Using MACE with MACE-MPA-0, we search for the pressure that brings the mean nearest-neighbour distance of La (hcp) to 3.74 Å within 0.01 Å. Calculations are available only at 0, 2, 4 and 8 GPa.

The first run, at 4 GPa, gives 3.59 Å. 2 GPa is chosen next because the value is too low and pressure usually brings the atoms closer together. This run gives 3.66 Å.

From a straight line through the last two runs, the target lies near −0.3 GPa. Running at the nearest setting, 0 GPa, yields 3.74 Å. This value falls inside the tolerance, which concludes the search.

All runs described above are listed below in the order performed.

| pressure (GPa) | mean nearest-neighbour distance (Å) |
|---|---|
| 4 | 3.59 |
| 2 | 3.66 |
| 0 | 3.74 |